Out of 9 crystals of three elements, the aim was to find one with an effective electron mass of 0.32 mₑ, allowing 0.03 mₑ. Candidates were calculated one after another with PBEsol in GPAW. Before the search, we gathered the minimum direct gap of each candidate from earlier calculations:

| candidate | structure | minimum direct gap (eV) |
|---|---|---|
| GeSn2N4 | P2_1/m | 0.55 |
| HfPtGe | half-Heusler | 1.39 |
| Rb3Ag3As2 | R-3m | 1.26 |
| K4CdP2 | R-3m | 0.98 |
| Zr3Si3N8 | Pm | 1.89 |
| CdGeO3 | R-3c | 1.08 |
| Ge2N2O | Imm2 | 3.04 |
| ZrSnO4 | Pc | 3.16 |
| MgZn4O5 | P3m1 | 0.89 |

The choice was guided by earlier results for crystals of three elements: among them, a larger minimum direct gap mostly came with a larger effective electron mass.

Starting with K4CdP2, we found an effective electron mass of 0.27 mₑ. Since the value was below the target, the search moved to a larger minimum direct gap with CdGeO3, at 1.08 eV, which gave 0.18 mₑ. Against expectation, CdGeO3 took the result further from the target. This showed that more than minimum direct gap was involved, and the search continued. Since the value was below the target, the search moved to a larger minimum direct gap with HfPtGe, at 1.39 eV, which gave 0.97 mₑ. Drawing a straight line through the last two results, we estimated that the target lay at a minimum direct gap of about 1.13 eV. The closest remaining candidate was Rb3Ag3As2 (1.26 eV), which gave 0.30 mₑ. This crystal fell within the tolerance, so the search was complete after four runs.